The question is which of 9 crystals that contain zinc has a volume per atom of 13.75 Å³, within 0.80 Å³. The volume per atom is calculated for one candidate at a time with PET-OMat-S in UPET. The candidates are listed below together with their mean atomic mass, which is known in advance.

| candidate | structure | mean atomic mass (u) |
|---|---|---|
| ZnP2O6 | C2/c | 25 |
| Zn2CdHgTe4 | P-42m | 119 |
| Ba2ZnTeO6 | Fm-3m | 56 |
| La2Zn3Pd4Ge3 | P6/mmm | 93 |
| Zn3TeSeS | Imm2 | 72 |
| ZnCd7Te4Se2S2 | Pm | 99 |
| Zn2GaNi | P4/mmm | 65 |
| MgZnTe2 | P3m1 | 86 |
| MgZn2O3 | Cm | 34 |

Earlier results show a trend for crystals that contain zinc: those with a higher mean atomic mass mostly have a larger volume per atom. Candidates are chosen with this in mind.

For ZnCd7Te4Se2S2, the first candidate, the result is 31.16 Å³.

To bring the result down, a candidate with a lower mean atomic mass is needed. The next calculation is for MgZn2O3, with a mean atomic mass of 34 u, and gives 12.34 Å³.

This is below the target, so a crystal with a higher mean atomic mass is taken next. The choice is Ba2ZnTeO6, whose mean atomic mass is 56 u, and it gives 14.10 Å³.

The result matches the target of 13.75 Å³ within the tolerance, so this crystal is the one sought, found after three runs.